**Search for the thickness of a film with (11-20) faces at which CdSiSbN (P3m1) reaches a given ionisation energy**

For CdSiSbN (P3m1), the thickness of a film with (11-20) faces is varied until the ionisation energy comes to 4.958 eV within 0.009 eV. Runs use VASP with PBEsol. The structures were relaxed beforehand with r2SCAN. The available settings are 3.9, 5.9, 7.8 and 9.8 Å. Runs at other settings are not possible.

The first run, at 5.9 Å, gives 4.915 eV. The result lies below the target, and a single run gives no direction. The run at 3.9 Å gives 4.954 eV. This is within the tolerance, so the search ends.